Which of 13 crystals that contain boron has an elastic constant C13 of 113.6 GPa, within 3.0 GPa? The elastic constant C13 is calculated with PET-MAD-S 1.6 in UPET 0.3.1, one candidate at a time. Known formation energy of the candidates, from earlier calculations:

| candidate | structure | formation energy (eV/atom) |
|---|---|---|
| ScAl2BAs4 | P3m1 | −0.366 |
| GaB4As2N3 | R3m | −0.121 |
| Al5B2As5P2 | R3m | −0.337 |
| B5PN4 | R3m | −0.844 |
| YB2 | P6/mmm | −0.655 |
| AlB5As2P4 | P3m1 | −0.174 |
| Al3B2AsN6 | P3m1 | −0.754 |
| Ga2InB2N5 | I-4m2 | −0.396 |
| TiNbB | P3m1 | −0.320 |
| B3P2N | P3m1 | −0.321 |
| GaB6Sb2As5 | R3m | 0.068 |
| AlBP2 | P3m1 | −0.279 |
| GaInB2Sb2P2 | P3m1 | −0.027 |

In earlier results for crystals that contain boron, those whose formation energy is higher mostly have a lower elastic constant C13. The selection follows this rule, restricted to crystals that contain boron. The first candidate is GaInB2Sb2P2, with an elastic constant C13 of 28.0 GPa. The result falls short of the target. Next is YB2, whose formation energy is lower at −0.655 eV/atom, and it gives 53.5 GPa. This is too low, so a crystal with a lower formation energy is next: B5PN4, with −0.844 eV/atom. It gives 112.6 GPa. This crystal is the one that was looked for. No further candidates are checked.